The aim is to find the strain along [001] under uniaxial stress at which the volume per atom of Si3Ge3C (Cm) reaches 17.861 Å³, to within 0.020 Å³. The volume per atom is calculated with PBEsol in GPAW 26.7.0. Calculations are available only at the following settings: -2, -1, 0, +1 and +2 %.

The first run, at 0 %, gives 18.015 Å³. As the result to date is too high, and because stretching a crystal usually gives it more volume, the search moves to -2 %. This gives 17.855 Å³. As this falls within the tolerance, the search is complete.